Worked example: choosing from crystals of space group Pmmm that contain silicon by transverse speed of sound

Worked exercise: from a list of 13 crystals of space group Pmmm that contain silicon, identify one with a transverse speed of sound of 2.113 km/s, give or take 0.100 km/s. The calculations use MACE-MPA-0 in MACE 0.3.16 and are done one by one. For every candidate the mean atomic mass is known beforehand, as listed here.

| candidate | mean atomic mass (u) |
|---|---|
| ZrTaSi2 | 82 |
| Zr2HfSiO8 | 43 |
| CoPd3Si8 | 50 |
| SnSiO4 | 35 |
| NiIr3Si8 | 72 |
| Ti3TaSi2Ge2 | 66 |
| CoNiSiGe | 55 |
| HfSiSn2O8 | 48 |
| SiGeSnPbO8 | 46 |
| TiSi2SnO8 | 29 |
| Hf4TiSiGeSnO16 | 52 |
| HfSi2GeO8 | 36 |
| ZrTaSiGe | 93 |

In earlier results for crystals of space group Pmmm that contain silicon, those with a higher mean atomic mass have mostly had a lower transverse speed of sound, so we choose candidates with this in mind.

Take HfSiSn2O8 first. Its calculated transverse speed of sound is 3.740 km/s.

To bring the value down, we move to NiIr3Si8, whose mean atomic mass of 72 u is higher. Its result is 2.104 km/s.

That matches the target of 2.113 km/s, so this crystal is the one sought.